For La2Ti3Ag2O10 (I4/mmm), which pressure gives a band gap of 1.064 eV? A result within 0.020 eV counts. We find out with LDA in VASP. The calculations can be done at 0, 2.5, 5, 7.5 and 10 GPa. No other settings are available.

The first run, at 0 GPa, gives 1.308 eV. The first run sat at one end of the settings, and the value was too high. There is nowhere to go but the other way. So the next run uses 2.5 GPa, which gives 1.207 eV. The linear estimate from the last two runs is about 6.0 GPa. The nearest setting is 5 GPa. There we get 1.125 eV. A straight line through the last two points meets the target at roughly 6.9 GPa. So we try 7.5 GPa next. The result is 1.058 eV. The run at 7.5 GPa gives 1.058 eV, which meets the target. The search took four runs.

Below is a list of every run just described, kept in the order they were carried out.

| pressure (GPa) | band gap (eV) |
|---|---|
| 0 | 1.308 |
| 2.5 | 1.207 |
| 5 | 1.125 |
| 7.5 | 1.058 |